Crystals that contain carbon screened by maximum zone-centre phonon frequency without LO shift

One candidate at a time, MACE-MPA-0+D3(BJ) calculations in MACE 0.3.16 give the maximum zone-centre phonon frequency without LO shift of 8 crystals that contain carbon until one reaches 1146 cm⁻¹, within 30 cm⁻¹. The mean nearest-neighbour distance of every candidate is known from earlier calculations and listed below.

| candidate | structure | mean nearest-neighbour distance (Å) |
|---|---|---|
| YScCO | P6_3mc | 2.16 |
| HfTiSi2C4 | P3m1 | 1.94 |
| Si2CO6 | C222 | 1.49 |
| TiSi2CO8 | P3 | 1.54 |
| Si7SnC8 | P3m1 | 1.90 |
| NbAlC2 | P6_3mc | 2.02 |
| BaGeCO | P3m1 | 2.12 |
| Sn2CO2 | I-4m2 | 2.04 |

Among crystals that contain carbon, those with a larger mean nearest-neighbour distance mostly have a lower maximum zone-centre phonon frequency without LO shift, according to earlier results. The choice follows that.

A first run on NbAlC2 returns a maximum zone-centre phonon frequency without LO shift of 523 cm⁻¹.

Below target, so Si2CO6 is chosen for its smaller mean nearest-neighbour distance of 1.49 Å. It yields 1221 cm⁻¹.

The last two points suggest, on a straight line, a mean nearest-neighbour distance of about 1.55 Å. With 1.54 Å, TiSi2CO8 is the closest remaining choice, giving 1167 cm⁻¹.

That matches 1146 cm⁻¹ within the tolerance, so this is the crystal.